**Finding the share of H replaced by F that gives MoH (P4_2/mmc) a target lattice parameter c**

The task is to find the share of H replaced by F at which the lattice parameter c of MoH (P4_2/mmc) reaches 4.3555 Å, within 0.0050 Å. Each run is a PBEsol calculation in GPAW 26.7.0. Only the settings 0, 6.25, 12.5 and 25 % are supported for runs.

The first run, at 0 %, gives 4.2956 Å. Only settings on one side of the first run remain, since that run sat at the end of the range and fell below the target. Running 12.5 % gives 4.3701 Å.

The results at 0 % and 12.5 % lie on either side of the target. A run at 6.25 %, in between, gives 4.3452 Å. Between 6.25 % and 12.5 % the result passes the target of 4.3555 Å, but both values stay outside the tolerance and no further setting is available. The best result is 4.3452 Å, at 6.25 %. A straight line through the two results reaches the target at about 8.8 %.